We want a crystal among 10 crystals of space group Pm whose transverse speed of sound is 2.58 km/s to within 0.05 km/s. Each candidate is calculated separately with PBEsol in VASP 6.6.1. Earlier calculations give the volume per atom of each candidate:

\begin{tabular}{lr}
\hline
candidate & volume per atom (Å³) \\
\hline
YScAlGaN4 & 13.14 \\
Al2Ga2Sb3P & 26.62 \\
Mg2ZnCdS2O2 & 16.91 \\
MgHg3Se4 & 28.30 \\
Al2GaInSb3As & 28.81 \\
BiSbTe2S & 30.54 \\
Si3Ge2SnN8 & 11.90 \\
RbNa3Li4O4 & 12.26 \\
MgZnCd2O4 & 13.78 \\
Mg3CdTe4 & 33.62 \\
\hline
\end{tabular}

The choice follows a trend from earlier results for crystals of space group Pm: where the volume per atom is larger, the transverse speed of sound is mostly lower.

The first candidate is Si3Ge2SnN8, with a transverse speed of sound of 4.11 km/s.

The value is too high. Moving to a larger volume per atom, we take Al2GaInSb3As, whose volume per atom is 28.81 Å³, and obtain 2.34 km/s.

A straight line through the two latest results reaches the target at a volume per atom near 26.52 Å³. Al2Ga2Sb3P has the closest volume per atom of the remaining crystals, 26.62 Å³, and yields 2.60 km/s.

This is the crystal the search was looking for. It took three runs.